The biaxial strain in the (001) plane at which the mean nearest-neighbour distance of GaP (zinc blende) comes to 2.405 Å, within 0.002 Å, is sought. Calculations were performed with PBE in VASP. No settings other than -1.2, 0, +1.2 and +2.4 % were considered in the calculations.

A first run is made at 0 %. It gives 2.383 Å.

The next run used +1.2 %, which gave 2.394 Å. This setting was chosen on the side indicated by physics, since stretching a crystal usually moves its atoms apart and the preceding value was too low.

The target is estimated at about +2.4 % by a straight line through the two latest runs. The nearest setting that can be used is +2.4 %, and it gives 2.406 Å.

This value lies within the tolerance, so the search was concluded after three runs.